We want to find the biaxial strain in the (001) plane at which Mg2Sn (antifluorite) has a mean nearest-neighbour distance of 2.906 Å, to within 0.003 Å. The calculations are done with r2SCAN in the unnamed code. No settings other than -1.5, 0, +1.5 and +3 % can be used for a run.

We start at +1.5 % and obtain 2.949 Å. Known from physics: stretching a crystal usually moves its atoms apart. With the current value too high, the search moves to 0 % and obtains 2.928 Å. A straight line through the two latest points gives about −1.6 %. We run the nearest available setting, −1.5 %, and get 2.907 Å. The result is within the tolerance, which completes the search. In total we made three runs.